I ask which of 11 crystals that contain platinum has a Fermi velocity of 7.42 ×10⁵ m/s, within 0.20 ×10⁵ m/s, and calculate the Fermi velocity one candidate at a time with PBEsol in GPAW.

I start from the volume per atom values of the candidates, known from earlier calculations and collected in the following table.

```
candidate,structure,volume per atom (Å³)
PtRhMo2,P4mm,14.802
HfPt,Cmcm,18.337
Mn2CuPt,F-43m,13.218
AlCoNiPt,Pmmm,12.279
PdPtBiSb,P3m1,21.346
CoNiPtRu,Pmmm,12.407
CuPtS2,P-3m1,15.497
PtGe,I-4m2,16.747
PtGe,zinc blende,21.391
Ga2NiPt,P4/mmm,13.373
Li2PtSb,F-43m,15.546
```

In earlier results for crystals that contain platinum, candidates with a larger volume per atom mostly showed a higher Fermi velocity. I choose the next candidate accordingly. For the first candidate, CoNiPtRu, the calculation gives 2.72 ×10⁵ m/s. With the result below the target, I move to HfPt, whose volume per atom of 18.337 Å³ is larger. The calculation gives 4.38 ×10⁵ m/s. The result falls short of the target. I therefore choose PtGe (zinc blende), whose volume per atom is larger at 21.391 Å³, and obtain 9.46 ×10⁵ m/s. The result exceeds the target. I therefore choose PdPtBiSb, whose volume per atom is smaller at 21.346 Å³, and obtain 7.24 ×10⁵ m/s. This crystal matches the target of 7.42 ×10⁵ m/s within the tolerance, so it is the one I was looking for. The search took four runs.